# Adjusting pressure to reach a set mean nearest-neighbour distance for Pt2Si (P6_3/mmc)

Search over the pressure for Pt2Si (P6_3/mmc), target mean nearest-neighbour distance 2.5057 Å, tolerance 0.0010 Å. Method PET-OMat-S, program UPET 0.3.1. The calculations can be done at 0, 4, 8, 12 and 16 GPa and at no other settings.

At 16 GPa the first run gives 2.4859 Å. Value too low at this point. Because pressure usually brings the atoms closer together, the correction points toward 12 GPa. Run at 12 GPa: 2.4906 Å. Straight-line estimate: -0.9 GPa. Next run at the nearest available setting, 0 GPa. Result 2.5145 Å. From a linear estimate through the last two points, the target lies at about 4.4 GPa. The nearest setting available is 4 GPa, which gives 2.5051 Å. That meets the target 2.5057 Å within tolerance. Search stopped after four runs.